# Screening films that contain yttrium by their ionisation energy

Our goal is an ionisation energy of 6.33 eV, within 0.10 eV, and the candidates are 13 films that contain yttrium. Each is calculated separately with PBEsol using VASP 6.6.1. Each candidate's band gap is available from earlier calculations, and the table that follows sets these values side by side.

```
candidate,crystal structure,film,band gap (eV)
CaYAsS(110),P4/mmm,11.4 Å,0.2
Y2SeC(11-20),R-3m,7.4 Å,0.7
YAlO3(11-20),R-3c,5.3 Å,4.0
YInTeSe(11-20),R3m,8.4 Å,0.8
Y3AlO6(010),Cm,3.5 Å,3.0
Y2Al5In3N10(11-20),–,"8 Å, Y at the surface",1.5
YH2Cl(11-20),P6/mmm,11.4 Å,1.0
YNbO4(001),P2_1,5.3 Å,2.4
LaY3O6(010),Cm,3.7 Å,2.8
YSc2AlInN5(010),Imm2,4.6 Å,1.1
Y2ScGaN4(11-20),–,"8 Å, Ga at the surface",1.4
YTaO4(010),P2_1/c,7.4 Å,3.5
YTeF(11-20),R-3m,6.1 Å,1.1
```

The choice of candidates is guided by what earlier results show for films that contain yttrium, namely that those with a larger band gap mostly have a higher ionisation energy.

For the first candidate, Y2ScGaN4(11-20), the ionisation energy is found to be 3.49 eV. The result falls short of the target. We therefore choose YAlO3(11-20), with its larger band gap of 4.0 eV, and the calculation gives 6.39 eV. With that, the search is over, since this crystal matches the target within the tolerance after two runs.